Calculations with PET-OMAD-S, performed in UPET 0.3.1, are used to find the share of Ge replaced by Si that brings the lattice parameter c of BaAlGeH (P3m1) to 5.0879 Å within 0.0010 Å. Runs can be carried out at 0, 33.3, 66.7 and 100 % and at no other settings.

The first calculation, at 0 %, gives 5.1066 Å.

Since the value at the extreme setting used first was too high, the search was continued on the only remaining side, with 66.7 %. A value of 5.0880 Å was obtained.

This is within the tolerance of the target, 5.0879 Å, and the search was ended after two runs.